Which share of Sn replaced by Ge gives Sn2Bi2O7 (Fd-3m) a band gap of 2.626 eV, within 0.020 eV? Each run is a PBE calculation in GPAW 26.7.0. The available settings are 0, 25, 50, 75 and 100 %, and no runs can be made at other values.

The first run, at 75 %, gives 2.359 eV.

Below target. To find the direction, a second run at 100 %: 2.037 eV.

Drawing a straight line through the last two results gives about 54 %. 50 % is the nearest setting and yields 2.565 eV.

Still short of the target. Going further, to 25 %, gives 2.630 eV.

This is within the tolerance, so the search ends.

Exactly 2.626 eV corresponds to about 26.5 %, by interpolation.

Each run from the text above is listed below in the sequence in which it was done.

```json
[
  {"share replaced (%)": 75, "band gap (eV)": 2.359},
  {"share replaced (%)": 100, "band gap (eV)": 2.037},
  {"share replaced (%)": 50, "band gap (eV)": 2.565},
  {"share replaced (%)": 25, "band gap (eV)": 2.630}
]
```